## Which pressure gives La2LuAl3O9 (Cmmm) the wanted density

The density of La2LuAl3O9 (Cmmm) should come to 7.27 g/cm³, within 0.01 g/cm³. The question is which pressure achieves this, and PBE calculations in VASP settle it. The calculations could be run only at 0, 2.5, 5 and 7.5 GPa.

We start at 0 GPa. The result is 7.02 g/cm³. The value stands too low at this point. Because pressure raises the density, the right move is clear. The search goes to 5 GPa. There it finds 7.19 g/cm³.

Drawing a straight line through the last two results points to about 7.4 GPa. The closest setting we can use is 7.5 GPa. It gives 7.27 g/cm³. The value falls within the tolerance. With three runs, the search is complete.